Let's find a crystal among 10 crystals that contain hafnium whose formation energy is -3.31 eV/atom, within 0.05 eV/atom. We run MACE with MACE-MPA-0 on one candidate at a time.

We start from what earlier calculations tell us about the mean nearest-neighbour distance of each candidate:

```
candidate           mean nearest-neighbour distance (Å)
Hf3SnO8 (Pm-3m)                                    2.20
Zr3HfCr2N6 (P-62m)                                 2.19
Sc3HfN4 (Pm-3m)                                    2.25
HfZnO3 (R-3c)                                      1.98
HfCdO3 (R32)                                       2.13
ZrHfSn2O8 (Pmmm)                                   2.10
Hf2TiTaO8 (P-4m2)                                  2.01
Y2HfNbO7 (Cm)                                      2.08
ZrHfTi2O8 (C222)                                   2.01
Hf2TiSnO8 (P2)                                     2.02
```

Earlier results give a useful rule for crystals that contain hafnium: where the mean nearest-neighbour distance is larger, the formation energy is mostly higher as well. We let this guide the choice.

We begin with Sc3HfN4. The calculation gives -2.00 eV/atom. The result exceeds the target, so a smaller mean nearest-neighbour distance is needed. Y2HfNbO7 has 2.08 Å and gives -3.33 eV/atom. That settles it: this is the crystal we were looking for, found after two runs.